We search 16 crystals of three elements for an elastic constant C33 of 278 GPa within 10 GPa, computing one candidate at a time with SevenNet-l3i5+D3(BJ) in SevenNet. Earlier calculations give the mean nearest-neighbour distance for every candidate. We collect these values in the following table.

| candidate | mean nearest-neighbour distance (Å) |
|---|---|
| CaMg2Sb2 (P-3m1) | 2.9094 |
| Sr3Nb2O8 (R-3m) | 2.0018 |
| Y3SbO6 (R3) | 2.2318 |
| Al5GaN6 (R3) | 1.8923 |
| Sr2NF (R-3m) | 2.6108 |
| SiGeS4 (P-4m2) | 2.1982 |
| Al4SbAs3 (P3m1) | 2.4866 |
| Ga3In4As7 (R3m) | 2.5366 |
| Si4SnC5 (R3m) | 1.9037 |
| Sc4AlN5 (R-3m) | 2.1824 |
| In5AsP4 (R3m) | 2.5581 |
| AlIn3N4 (P3m1) | 2.0582 |
| Al2AsP (P-4m2) | 2.3891 |
| YInO3 (R32) | 2.1893 |
| LiScO2 (R-3m) | 1.8557 |
| AlAsO3 (R3m) | 1.8514 |

Earlier results for crystals of three elements show that a larger mean nearest-neighbour distance mostly goes with a lower elastic constant C33. We use this to choose the next candidate.

For Al2AsP, the first candidate, you obtain 121 GPa. To raise the value, you take Sr3Nb2O8, with a smaller mean nearest-neighbour distance (2.0018 Å), and obtain 206 GPa. The value is too low. Next is LiScO2, whose mean nearest-neighbour distance of 1.8557 Å is smaller, and the result is 285 GPa. The value is close enough to 278 GPa, so this crystal is the answer.